**Which of the crystals of space group P4mm has the wanted volume per atom**

r2SCAN+rVV10 calculations in the unnamed plane-wave code are run one candidate at a time to find which of 13 crystals of space group P4mm has a volume per atom of 22.96 Å³, within 0.70 Å³.

The mean atomic mass of each candidate is already known and is listed below.

| candidate | mean atomic mass (u) |
|---|---|
| Ba2HfTiO6 | 59.7 |
| Sr2ZrTiO6 | 41.0 |
| LuCuCl2F2 | 57.9 |
| CdSnTe2 | 121.6 |
| Sr2ZrPbO6 | 57.0 |
| Ba2ZrTiO6 | 51.0 |
| Pb2SeS | 131.4 |
| GeSnS2 | 63.9 |
| Mn2Fe2Ni5Pt | 71.0 |
| SrTiO3 | 36.7 |
| GeSnTe2 | 111.6 |
| La2SnPbO2 | 106.0 |
| Nb2V2CN3 | 42.7 |

For crystals of space group P4mm, earlier results indicate that the volume per atom is mostly larger where the mean atomic mass is higher, which informs the choice of candidate.

The search begins with Mn2Fe2Ni5Pt, which gives 11.95 Å³. Too low. Next comes CdSnTe2, whose mean atomic mass is higher at 121.6 u, and it gives 32.77 Å³. Drawing a straight line through the last two results points to a mean atomic mass of about 97.8 u. La2SnPbO2, with 106.0 u, is nearest among those left and gives 23.51 Å³. That value lies within the tolerance, and the search among crystals ends here after three runs.